The aim here is to find the biaxial strain in the (001) plane that gives TaWMo6 (Pm) an in-plane stress of -3.5 GPa, within 0.4 GPa. I ran the calculations with PET-OMAD-S in UPET 0.3.1. The available settings are -1, -0.5, +0.5 and +1 %. No runs are possible between or beyond these values.

My first run was at +1 %. It gave 3.5 GPa. At this point the result was too high. It is known that more stretching needs more tensile stress, and that told me which side to search on. The next setting was +0.5 %, with a result of 1.7 GPa. A straight line through the last two runs reaches the target at about -0.94 %. The nearest setting available is -1 %, and it gave -3.6 GPa. Since this lies within the tolerance, no further runs were needed. The search took three runs in total.